This section searches 16 films that contain gallium for a minimum direct gap of 0.978 eV, with a tolerance of 0.060 eV. We compute the minimum direct gap of one candidate after another with r2SCAN in VASP 6.6.1.

Earlier calculations give the mean nearest-neighbour distance of each candidate, as the following table lists.

| candidate | crystal structure | film | mean nearest-neighbour distance (Å) |
|---|---|---|---|
| Ga4CdAs4S(11-20) | R3m | 4.0 Å | 2.37 |
| ScGaN2(11-20) | P3m1 | 6.7 Å | 1.93 |
| AlGa4P5(11-20) | R3m | 3.8 Å | 2.28 |
| Ga2InSb3(010) | Imm2 | 6.7 Å | 2.69 |
| AlGaS3(001) | C2/m | 13.5 Å | 2.26 |
| Ga2InAs2P(100) | Imm2 | 8.1 Å | 2.41 |
| AlGa2SbAs2(100) | I-4m2 | 4.1 Å | 2.43 |
| Al2GaSb3(11-20) | P3m1 | 4.3 Å | 2.61 |
| GaIn2P3(010) | Imm2 | 6.1 Å | 2.45 |
| Ga2In3As3P2(11-20) | R3m | 8.3 Å | 2.47 |
| GaIn2Sb2As(11-20) | P3m1 | 4.4 Å | 2.61 |
| AlGa2As3(010) | Cmc2_1 | 3.5 Å | 2.39 |
| Al2GaIn2P5(11-20) | R3m | 8.0 Å | 2.37 |
| GaBN2(11-20) | P3m1 | 5.7 Å | 1.56 |
| Ga3Sb2As(010) | Imm2 | 6.3 Å | 2.54 |
| Ga5Sb2As2P(11-20) | R3m | 8.2 Å | 2.47 |

The choice of the next candidate follows a trend seen in earlier results for films that contain gallium: a larger mean nearest-neighbour distance mostly comes with a smaller minimum direct gap.

1. The first candidate is Ga2In3As3P2(11-20), and its minimum direct gap comes out as 1.506 eV.
2. Too high a value calls for a larger mean nearest-neighbour distance. With 2.69 Å, Ga2InSb3(010) fits, and its calculation yields 1.018 eV.

This crystal matches the target 0.978 eV and ends the search after two runs.